This memo covers a search through 12 crystals of four elements for an electronic permittivity of 7.058, with a tolerance of 0.100. I run r2SCAN calculations in the unnamed code on one candidate at a time. The candidates and their band gaps, taken from earlier calculations, are listed below.

```
candidate             band gap (eV)
KNa2SbS4 (I-42m)              2.499
Na2MgC2O6 (R-3)               5.281
Mg2Ge2As3P (C2)               1.460
Mg2GaAgS4 (I-42m)             2.622
Na2BeSnS4 (I-4)               2.898
ZnBeGe2N4 (I-4)               2.905
Zn2AlInO5 (P6_3/mmc)          2.147
Al3AgAs2Se2 (P-4m2)           1.655
Sr2ScNbO6 (Fm-3m)             3.273
Mg3ZnTe2Se2 (C2)              2.638
Ba2ZrSnO6 (Fm-3m)             4.789
Sr2TaAlO6 (Fm-3m)             4.184
```

Earlier results for crystals of four elements show that those with a larger band gap mostly have a lower electronic permittivity. This relation guides the choice among the candidates.

For ZnBeGe2N4, the first candidate, I get 5.289.

That is too low, so the next candidate should have a smaller band gap. I chose Mg2Ge2As3P, whose band gap is 1.460 eV. It gives 9.576.

A linear estimate from the last two results points to a band gap near 2.309 eV. The closest remaining crystal is Zn2AlInO5, at 2.147 eV, which gives 3.796.

From the last two runs, a straight line reaches the target at a band gap of about 1.759 eV. I took Al3AgAs2Se2 (1.655 eV), the nearest one left, and got 7.056.

This is the crystal I was looking for, so the search ends here.